# Matching a wanted shear modulus within a set of crystals with the rock-salt structure

Among 15 crystals with the rock-salt structure, we look for one with a shear modulus of 139 GPa, to within 5 GPa. Each candidate is calculated in turn with PET-OMat-S, using UPET 0.3.1. Before choosing, we list the mean nearest-neighbour distance of each candidate, which earlier calculations have already provided.

\begin{tabular}{lr}
\hline
candidate & mean nearest-neighbour distance (Å) \\
\hline
SnBi & 3.1774 \\
SnAs & 2.8983 \\
CdTe & 3.0677 \\
SnSb & 3.0897 \\
VN & 2.0628 \\
LaO & 2.5807 \\
LiH & 1.9982 \\
LuN & 2.3769 \\
AlTe & 2.9292 \\
FeSe & 2.5861 \\
CrN & 2.0641 \\
SnP & 2.7988 \\
InAs & 2.8747 \\
LaN & 2.6540 \\
InN & 2.3570 \\
\hline
\end{tabular}

We are guided by earlier results for crystals with the rock-salt structure, in which those with a larger mean nearest-neighbour distance mostly show a lower shear modulus.

1. We start with SnBi, which gives 15 GPa.
2. The result falls short of the target. Next comes CrN, with a smaller mean nearest-neighbour distance of 2.0641 Å, and it gives 136 GPa.

This crystal satisfies the requirement, and we can stop after two runs.